Screening films with (111) faces for a target ionisation energy

Which of 10 films with (111) faces has an ionisation energy of 4.88 eV, within 0.10 eV? The ionisation energy is calculated with PBE in Quantum ESPRESSO 7.5, one candidate at a time. Listed below is the band gap for each candidate, taken from earlier calculations.

| candidate | crystal structure | film | band gap (eV) |
|---|---|---|---|
| Cu2O(111) | Pn-3m | 9.9 Å | 0.53 |
| RbKS(111) | – | 9 Å, K at the surface | 1.88 |
| Ge(111) | diamond | 13.3 Å, H-capped | 0.24 |
| Si4H(111) | – | 13 Å, H-capped, H at the surface | 1.01 |
| BaCl2(111) | fluorite | 8.5 Å | 5.31 |
| Sr3H4Br2(111) | – | 10 Å, Br at the surface | 2.08 |
| MgTe2(111) | Pa-3 | 12.3 Å | 0.72 |
| K2PtCl6(111) | Fm-3m | 11.5 Å | 1.95 |
| BaF2(111) | fluorite | 7.2 Å | 6.01 |
| Mg2Sn(111) | antifluorite | 3.9 Å | 0.30 |

Earlier results for films with (111) faces show that those with a larger band gap mostly have a higher ionisation energy. This guides the choice.

A first calculation, for Ge(111), returns 4.46 eV. That is too low, so a crystal with a larger band gap is next: Si4H(111), whose band gap is 1.01 eV. It gives 4.79 eV. With a result matching 4.88 eV, this crystal is the one looked for. It took two runs.